The aim here is to find the strain along [100] under uniaxial stress at which SbO2 (C2/c) attains a density of 6.53 g/cm³, to within 0.01 g/cm³. The answer comes from calculations with PBEsol, run in the unnamed code. Calculations are available only at the following settings: -3, -1.5, 0, +1.5 and +3 %.

The first run, at +1.5 %, gives 6.59 g/cm³.
It is well established that stretching a crystal usually lowers its density. As the current result was too high, the setting +3 % was the sensible next choice, and it returned 6.53 g/cm³.
The value is acceptably close to 6.53 g/cm³, and no further runs are required.